In6SbAs4P (P3m1): finding the strain along [0001] under uniaxial stress that gives a chosen volume per atom

This section determines the strain along [0001] under uniaxial stress at which In6SbAs4P (P3m1) attains a volume per atom of 30.561 Å³, with a tolerance of 0.030 Å³. All runs use PBE in Quantum ESPRESSO. Only the settings -1.2, 0, +1.2 and +2.4 % can be computed.

A first calculation at +1.2 % gives 30.339 Å³. At this stage the value is too low. Because stretching a crystal usually gives it more volume, the search moves to +2.4 %. The result is 30.545 Å³. The result falls within the tolerance around the target. The search is complete after two runs.